Determination of the strain along [0001] under uniaxial stress yielding a specified volume per atom for TiSn2SeS5 (P3m1)

Calculations with LDA in SIESTA were used to find the strain along [0001] under uniaxial stress at which TiSn2SeS5 (P3m1) attains a volume per atom of 21.47 Å³, within 0.02 Å³. The settings available for the runs are limited to 0, +0.75, +1.5 and +2.25 %.

At 0 %, the first calculation yielded 21.09 Å³. Because stretching a crystal usually gives it more volume, a value that is too low indicates on which side the next setting should lie. Accordingly, +0.75 % was tried, with a result of 21.20 Å³. By a linear estimate, the target is reached at about +2.59 %. The run at the nearest setting, +2.25 %, yielded 21.46 Å³. This result is within the tolerance, so the search was concluded.

The calculations described above are collected in the table that follows, in the order in which they were made.

| strain (%) | volume per atom (Å³) |
|---|---|
| 0 | 21.09 |
| 0.75 | 21.20 |
| 2.25 | 21.46 |